At which shear strain between [0001] and [11-20] does the Fermi velocity of MoC (WC type) come to 5.627 ×10⁵ m/s, within 0.005 ×10⁵ m/s? This is answered by PBEsol calculations carried out in GPAW 26.7.0. Results can be obtained at 0, +1.8, +3.6 and +5.4 % and at no intermediate or additional settings.

The calculation at +1.8 % yields 5.663 ×10⁵ m/s.

Since the result is too high and one run does not show the direction, +3.6 % is tried next. The result is 5.630 ×10⁵ m/s.

Since the target is reached within the tolerance, the search is complete.